We want to know at what biaxial strain in the (11-20) plane the volume per atom of Zn3Hg5SeS7 (P3m1) comes to 24.46 Å³, give or take 0.02 Å³. To find out, we run PBE in VASP. Calculations are limited to this set: -1.5, -1, -0.5 and 0 %.

The first setting is 0 %, which gives 24.78 Å³. The result so far is too high. Since stretching a crystal usually gives it more volume, the next run uses -0.5 %, which gives 24.67 Å³.

Drawing a straight line through the last two results, the target lies near -1.45 %. The nearest available setting, -1.5 %, gives 24.45 Å³. This is within the tolerance of the target, so the search stops here.